## Screening crystals of two elements by volume per atom

The question was which of 8 crystals of two elements has a volume per atom of 9.0 Å³, within 0.5 Å³. The volume per atom had to be calculated with PBE+D4 in the unnamed plane-wave code for one candidate at a time.

The mean atomic mass is already known for every candidate and is listed below:

```
candidate,structure,mean atomic mass (u)
ZnSe,zinc blende,72.2
ScAl3,Cu3Au type,31.5
SnO2,rutile,50.2
NiO,rock salt,37.3
AgO,CsCl type,61.9
CO2,I-42d,14.7
CoO,R-3m,37.5
CuI,zinc blende,95.2
```

For crystals of two elements, earlier results indicate that the volume per atom is mostly larger where the mean atomic mass is higher. The choice of candidates followed this. The first calculation, for AgO, gave 11.7 Å³. This value is too high. A lower mean atomic mass was called for, so I chose SnO2, at 50.2 u, which gave 12.3 Å³. The value for SnO2 departed from the target rather than approaching it. The mean atomic mass therefore cannot be all that matters, but the search continued. As the value was too high, I moved to CoO, whose mean atomic mass of 37.5 u is lower. It gave 9.3 Å³. The search can stop here, as this crystal matches the target value, 9.0 Å³.